**Mean nearest-neighbour distance among crystals that contain gallium**

Here the target is a mean nearest-neighbour distance of 2.511 Å, within 0.010 Å. There are 9 crystals that contain gallium to choose from. We work through them one at a time with PET-OMat-S in UPET 0.3.1. The mean atomic mass of each candidate is known in advance. Here it is.

```
candidate            mean atomic mass (u)
Al2Ga4As5P (Cm)                     61.54
AlGaInAs3 (Pc)                      72.72
SrGa2Te4 (Cccm)                    105.35
Ga5Sb3As2 (R3m)                     86.37
Al2GaP3 (I-4m2)                     36.10
Lu6AlGaC2 (P4/mmm)                 117.05
Hf5GaSn3 (P6_3/mcm)                146.48
AlGaNi6 (P4/mmm)                    56.11
GaAuPd2 (P4_2/mmc)                 119.88
```

We use a rule from earlier results for crystals that contain gallium. A higher mean atomic mass usually comes with a larger mean nearest-neighbour distance. This guides the choice.

Start with Al2GaP3. The calculated mean nearest-neighbour distance is 2.383 Å. A higher mean atomic mass should bring the value up. So we try Al2Ga4As5P, at 61.54 u. The result is 2.454 Å. The last two results, joined by a straight line, point to a mean atomic mass of roughly 81.96 u. Next: Ga5Sb3As2 (86.37 u), result 2.579 Å. A straight line through the last two results puts the target at a mean atomic mass of about 72.86 u. Of the candidates left, AlGaInAs3 comes nearest, at 72.72 u, and it gave 2.509 Å. The search ends here. This crystal is the one.